Selection of a crystal with a specified electron affinity from films with (001) faces that contain phosphorus

It was to be determined which of 8 films with (001) faces that contain phosphorus has an electron affinity of 4.516 eV within 0.090 eV. Candidates were calculated one after the other using VASP at the PBE level. The mean nearest-neighbour distance of each candidate is known from earlier calculations and is listed below.

| candidate | crystal structure | film | mean nearest-neighbour distance (Å) |
|---|---|---|---|
| RuP4(001) | P-1 | 11.7 Å | 2.23 |
| CuP2(001) | P2_1/c | 13.9 Å | 2.22 |
| Cd2P3Cl(001) | C2/c | 11.3 Å | 2.41 |
| Na3PSe4(001) | P-42_1c | 11.2 Å | 2.52 |
| Na2InCuP2(001) | – | 7 Å, Na at the surface | 2.77 |
| Li2InCuP2(001) | – | 7 Å, Li at the surface | 2.74 |
| ZnP2O6(001) | C2/c | 9.5 Å | 1.58 |
| ZnP2(001) | P2_1/c | 3.7 Å | 2.17 |

For films with (001) faces that contain phosphorus, it was found earlier that the electron affinity is mostly smaller where the mean nearest-neighbour distance is larger. This trend is used in selecting candidates.

Li2InCuP2(001) was calculated first, yielding an electron affinity of 2.762 eV. A result below the target was obtained, so ZnP2(001) was selected, having a smaller mean nearest-neighbour distance of 2.17 Å. The calculation gave 4.485 eV. The target of 4.516 eV is thus met within the tolerance, and the search is concluded after two runs.